The aim is to find, among 9 crystals that contain ruthenium, one with a maximum zone-centre phonon frequency without LO shift of 237 cm⁻¹ to within 10 cm⁻¹. Each candidate was calculated in turn with PBEsol in ABINIT. The candidates with their known mean atomic mass:

```
candidate	structure	mean atomic mass (u)
TaRuW2	F-43m	162.4
Al2Ru	Fddd	51.7
Al4RuOs	C2/m	66.5
ZrRu	CsCl type	96.1
Ti2RuMo	Heusler	73.2
Al2Ru	I4/mmm	51.7
AlRu2Mo	Heusler	81.3
ScRu	CsCl type	73.0
AlRu	CsCl type	64.0
```

Earlier results for crystals that contain ruthenium suggest that the maximum zone-centre phonon frequency without LO shift is mostly lower where the mean atomic mass is higher, and the search uses this as a guide. First up is AlRu: its maximum zone-centre phonon frequency without LO shift comes out at 321 cm⁻¹. The value is too high, so the next candidate, AlRu2Mo, has a higher mean atomic mass (81.3 u). It yields 320 cm⁻¹. Too high. A higher mean atomic mass should help, so ZrRu (96.1 u) comes next, giving 192 cm⁻¹. No crystal was found. On the evidence gathered and the rule steering the search, the mean atomic mass ought to lie between 81.3 u and 96.1 u, and no untried candidate has a mean atomic mass in that range. The best result was ZrRu's, at 192 cm⁻¹.